A net spin moment per atom of 1.287 μB, within 0.060 μB, is to be found among 14 crystals of space group P-3m1. Calculations with WC in FLEUR are carried out for one candidate at a time. The crystal structures had been relaxed beforehand with PBEsol.

Values of the density of states near the Fermi level are available from earlier calculations for all candidates and are summarised in the following table.

```
candidate	DOS within 0.2 eV of the Fermi level (states/eV per atom)
EuMn2P2	0.84
NdAuPb	5.50
VMnSb2	0.87
Fe2Co3Pt	0.90
Cs2HfVBr6	0.36
BaMn2P2	0.72
SrMn2P2	0.68
Co2Rh	1.05
Pr2SeO2	3.38
MnFe3Co2	1.00
Fe2N	1.07
CaMn2P2	0.67
VMnAs2	0.80
Fe3Co2Pt	1.06
```

For crystals of space group P-3m1, a higher density of states near the Fermi level has mostly been found to go with a larger net spin moment per atom in earlier results, and the choice of the next candidate is guided accordingly.

1. A value of 0.704 μB results for SrMn2P2, the first candidate.
2. This result is too low, so a crystal with a higher density of states near the Fermi level is taken next: Fe2N, with a density of states near the Fermi level of 1.07 states/eV per atom. It gives 1.091 μB.
3. To raise the result, a crystal with a higher density of states near the Fermi level is required, and Pr2SeO2, with 3.38 states/eV per atom, is selected. It gives 0.800 μB.
4. The result obtained for Pr2SeO2 does not follow the expected trend and moves away from the target. Hence the density of states near the Fermi level is not all that counts, and additional candidates are calculated. Since the value falls short of the target, a candidate with a higher density of states near the Fermi level is chosen, namely NdAuPb (5.50 states/eV per atom). The calculation yields 1.249 μB.

The target of 1.287 μB is met within the tolerance, and the search among the crystals ends here.